We search 9 crystals that contain indium for one with a band gap of 2.450 eV, within 0.060 eV. Each candidate is calculated in turn with B3PW91 in PySCF. The crystal structures were relaxed beforehand with PBEsol. For guidance, the table below gives the known mean atomic mass of each candidate.

<table>
<tr><th>candidate</th><th>structure</th><th>mean atomic mass (u)</th></tr>
<tr><td>AlInP2</td><td>P-4m2</td><td>50.94</td></tr>
<tr><td>LiInSe2</td><td>P-4m2</td><td>69.93</td></tr>
<tr><td>InN</td><td>wurtzite</td><td>64.41</td></tr>
<tr><td>InCuSe2</td><td>P-4m2</td><td>84.08</td></tr>
<tr><td>AlInSbP</td><td>P-4m2</td><td>73.63</td></tr>
<tr><td>GaIn2AsP2</td><td>Imm2</td><td>72.71</td></tr>
<tr><td>Al2InAs3</td><td>P3m1</td><td>65.59</td></tr>
<tr><td>AlInAsP</td><td>Cc</td><td>61.92</td></tr>
<tr><td>AlInAsP</td><td>R3m</td><td>61.92</td></tr>
</table>

The choice is guided by a trend seen in earlier results for crystals that contain indium: a higher mean atomic mass mostly means a smaller band gap.

The first candidate is AlInP2, and its band gap comes out as 2.777 eV. Too high, so we pick a higher mean atomic mass. For AlInAsP (Cc), with 61.92 u, we get 2.469 eV. So this is the crystal that matches the target of 2.450 eV, and the search ends.